### ZnCu2GeSe4 (I-42m): pressure required for a target volume per atom

The pressure is sought at which ZnCu2GeSe4 (I-42m) has a volume per atom of 20.5 Å³, within 0.1 Å³, using calculations with LDA in SIESTA. Calculations are available only at 0, 2, 4 and 6 GPa.

A first calculation at 0 GPa gives 21.5 Å³. It is known that pressure lowers the volume per atom. As the current value is too high, the next run uses 2 GPa and gives 21.0 Å³. By a linear estimate from the last two runs, the target lies at about 4.0 GPa. The nearest setting, 4 GPa, yields 20.5 Å³. The result meets the target of 20.5 Å³ within the tolerance, so the search stops here.